Sought: the biaxial strain in the (001) plane that gives Pt2Si (I4/mmm) a density of 14.97 g/cm³ ± 0.03 g/cm³. Method: PET-MAD-S 1.6. Program: UPET 0.3.1. Calculations are available only at -3, -1.5, +1.5 and +3 %.

At +3 %, the calculation yields 14.58 g/cm³.

The result is too low. The next setting, −1.5 %, was taken on the side indicated by the fact that stretching a crystal usually lowers its density. It gave 14.98 g/cm³.

This is within the tolerance of the target, and the search ends.

The setting for exactly 14.97 g/cm³, interpolated from the runs, is about −1.39 %.